A screen of crystals of three elements for a chosen bulk modulus

The task was to find a crystal with a bulk modulus of 111.57 GPa, within 8.00 GPa, among 12 crystals of three elements. Calculations used r2SCAN in the unnamed code, one crystal after another. The table shows the volume per atom of the candidates, as found in earlier calculations.

```
candidate	volume per atom (Å³)
NbAlC2 (P3m1)	12.5
WMoO6 (P4/mmm)	13.6
TiCuAg (P3m1)	15.4
PtRhMo2 (P4mm)	15.0
TaNbO5 (Pmc2_1)	17.3
Sc2GaCo (P4/mmm)	17.3
Y2AlN3 (Immm)	12.7
Y4BiSb3 (Pm-3m)	30.3
CdPb3Te4 (Pm-3m)	33.2
ThInTe (P4/nmm)	29.8
ThWB4 (Cmmm)	11.4
TaWSi4 (C2/m)	13.9
```

Earlier results for crystals of three elements showed a pattern. Those with a larger volume per atom mostly had a lower bulk modulus. This guided the choice.

The first candidate was Y4BiSb3. Its bulk modulus came out as 62.44 GPa.

That was too low. So a crystal with a smaller volume per atom came next: ThInTe, with 29.8 Å³. It gave 70.74 GPa.

This was too low. We picked Sc2GaCo, with a smaller volume per atom of 17.3 Å³. The result was 90.97 GPa.

Below the target. A crystal with a smaller volume per atom was needed. We took TiCuAg (15.4 Å³), which gave 116.23 GPa.

This was the crystal we were looking for. The search stopped.